For C (diamond), we seek the share of C replaced by Si at which the density comes to 2.408 g/cm³ within 0.040 g/cm³, using MACE-MPA-0 calculations in MACE 0.3.16. Calculations are available only at 0, 25, 50, 87.5 and 100 %, so the answer must be chosen from these settings.

In the first run, at 50 %, the value obtained is 3.155 g/cm³.

The value is above the target. As a single point gives no direction, the next run is at 25 %, which yields 3.266 g/cm³.

That step moved away from the target. The search therefore turns to the other side, at 100 %, and obtains 2.283 g/cm³.

A straight line through the last two runs reaches the target near 90 %. The nearest available setting, 87.5 %, gives 2.499 g/cm³.

No available setting meets the target. The results for 87.5 % and 100 %, which are neighbouring settings, bracket 2.408 g/cm³, but neither lies within the tolerance. The closer is 87.5 %, with 2.499 g/cm³, and a straight line between the two results reaches 2.408 g/cm³ at about 93 %.